Selecting from crystals of space group P-6m2 by effective hole mass

The task: find which of 11 crystals of space group P-6m2 reaches an effective hole mass of 0.7 mₑ, within 0.1 mₑ, calculating one candidate at a time with PBEsol in SIESTA.

Earlier calculations supply the following values of band gap:

| candidate | band gap (eV) |
|---|---|
| Sc2AlAs2P | 0.32 |
| Mg3SeS2 | 1.93 |
| Ba3SeS2 | 2.17 |
| KZnSb | 0.60 |
| NaBiS2 | 1.46 |
| Lu2ScGaS6 | 0.57 |
| La2BrNF2 | 1.48 |
| KZnP | 1.00 |
| KZnAs | 0.43 |
| Pb4Se3S | 1.13 |
| LuY2ScO6 | 3.01 |

Among crystals of space group P-6m2, a larger band gap mostly goes with a larger effective hole mass, according to earlier results. The search uses this. The first candidate is KZnP, with an effective hole mass of 0.3 mₑ. The value is too low, so La2BrNF2 is tried next for its larger band gap of 1.48 eV. It gives 2.2 mₑ. The last two results, joined by a straight line, suggest a band gap of about 1.10 eV. Among the rest, Pb4Se3S (1.13 eV) is nearest. It gives 0.3 mₑ. Through the last two results, a straight line meets the target near a band gap of 1.20 eV. NaBiS2, with 1.46 eV, is closest of those left and gives 0.7 mₑ. This is the crystal that was looked for, and the search ends.